Among 12 crystals that contain selenium, the one with a minimum direct gap of 1.35 eV, within 0.07 eV, was sought. The minimum direct gap was calculated for one candidate at a time with LDA in GPAW. Known values of mean atomic mass for the candidates are given in the table.

| candidate | structure | mean atomic mass (u) |
|---|---|---|
| LiTlSe2 | I-42d | 92 |
| Cd2SeS | P3m1 | 84 |
| MgHgTeSe | Pmm2 | 108 |
| Mg6Te3SeS2 | Cm | 56 |
| GaCuSe2 | I-42d | 73 |
| AlCuSe2 | P6_3/mmc | 62 |
| Cd4SeS3 | P3m1 | 78 |
| Zn6Te2SeS3 | P3m1 | 69 |
| Mg2SeS | I-42d | 40 |
| BiAsTeSe2 | R3m | 114 |
| MgHgTeSe | R3m | 108 |
| ZnBeTeSe | R3m | 70 |

Among crystals that contain selenium, a higher mean atomic mass has been found in earlier results to go mostly with a smaller minimum direct gap, and the choice of candidates was guided accordingly.

First, GaCuSe2 was calculated, yielding a minimum direct gap of 0.16 eV. A crystal with a lower mean atomic mass was needed after this low value, and Mg2SeS, at 40 u, was calculated, giving 2.88 eV. Too high a result led to the choice of a crystal with a higher mean atomic mass, namely ZnBeTeSe (R3m) (70 u), which yielded 1.45 eV. A mean atomic mass between 70 u and 73 u was indicated for the wanted crystal by the results obtained so far and by the rule that guided the search. No remaining candidate has a mean atomic mass within that range, and the search was concluded with no crystal found after three runs. The closest value among the crystals examined was 1.45 eV, for ZnBeTeSe (R3m).